The band gap across crystals that contain sulfur and the crystal closest to a target

Out of 8 crystals that contain sulfur, we want the one with a band gap of 2.83 eV, within 0.09 eV. Candidates are calculated in turn with PBE0, using Quantum ESPRESSO 7.5. The atoms sit where a prior r2SCAN relaxation put them. Here is the mean atomic mass of every candidate, which we know beforehand.

| candidate | structure | mean atomic mass (u) |
|---|---|---|
| OsS2 | Pnnm | 84.78 |
| ZrTiS4 | C2/m | 44.56 |
| LaScB2S6 | R-3 | 39.78 |
| KNaAg4S3 | Cm | 65.53 |
| K2Ag4S3 | C2/m | 67.32 |
| MgScS2I | I-4m2 | 52.06 |
| RuS2 | Pnnm | 55.06 |
| FeS2 | Pnnm | 39.99 |

Among crystals that contain sulfur, a higher mean atomic mass has mostly gone with a smaller band gap in earlier results. That guides which candidate we try. We start with K2Ag4S3: 1.56 eV. Too low. We move to a lower mean atomic mass and take ZrTiS4, with 44.56 u, which gives 1.74 eV. Since that is too low, we choose LaScB2S6, with a lower mean atomic mass of 39.78 u, and obtain 3.71 eV. From the last two results, a straight line gives a mean atomic mass of about 41.92 u. Closest among the rest is FeS2 at 39.99 u, which gives 2.88 eV. That is close enough to 2.83 eV. This crystal is the answer, and the search took four runs.